The question here is which of 15 films with (100) faces that contain phosphorus reaches an electron affinity of 3.942 eV, within 0.030 eV. Candidates are calculated one after the other with PBEsol, using Quantum ESPRESSO. Listed below is the band gap for each candidate, known from calculations carried out earlier.

| candidate | crystal structure | film | band gap (eV) |
|---|---|---|---|
| GaIn2AsP2(100) | Imm2 | 8.2 Å | 1.11 |
| AlGa2P2N(100) | Imm2 | 3.6 Å | 1.07 |
| Ga2InAs2P(100) | Imm2 | 4.0 Å | 1.42 |
| In3As2P(100) | Imm2 | 8.5 Å | 0.97 |
| Ga2In3P5(100) | C2 | 13.5 Å | 1.13 |
| Ga3AsP2(100) | Cmc2_1 | 17.5 Å | 1.18 |
| Al4InAs2P3(100) | Imm2 | 6.0 Å | 0.20 |
| Al2In3P5(100) | I-4m2 | 4.0 Å | 1.59 |
| AlGa4AsP4(100) | Imm2 | 3.9 Å | 1.71 |
| LiMnPO4(100) | I-4 | 7.2 Å | 1.66 |
| Ga2AsP(100) | P-4m2 | 17.7 Å | 0.81 |
| Al2InAsP2(100) | Imm2 | 4.0 Å | 1.93 |
| GaAlP2(100) | Pmn2_1 | 3.8 Å | 2.04 |
| AlGa2P3(100) | C2 | 17.3 Å | 1.02 |
| In2PN(100) | Pmn2_1 | 3.8 Å | 1.53 |

Within films with (100) faces that contain phosphorus, previous results show an opposite trend between the two properties: as the band gap increases, the electron affinity mostly decreases. The next candidate is chosen with this in mind.

The search starts with In3As2P(100), whose electron affinity turns out to be 4.049 eV. Too high, so the next choice is GaIn2AsP2(100), whose band gap is larger (1.11 eV). The result is 3.984 eV. A linear estimate from the last two results places the target near a band gap of 1.20 eV. The closest remaining candidate is Ga3AsP2(100), at 1.18 eV. It gives 3.939 eV. This crystal meets the target of 3.942 eV, which ends the search.